The question is at which pressure the mean nearest-neighbour distance of HfTiPb2O6 (P4/mmm) reaches 2.1476 Å, within 0.0010 Å. I answered it with PBE calculations in GPAW 26.7.0. I can only run the calculations at 0, 2, 4 and 8 GPa, so the answer has to come from one of those settings.

At 0 GPa the first calculation gives 2.1625 Å.

At this point the value is too high. Since pressure usually brings the atoms closer together, I moved to 4 GPa, which gave 2.1475 Å.

That is within the tolerance, so I stopped there.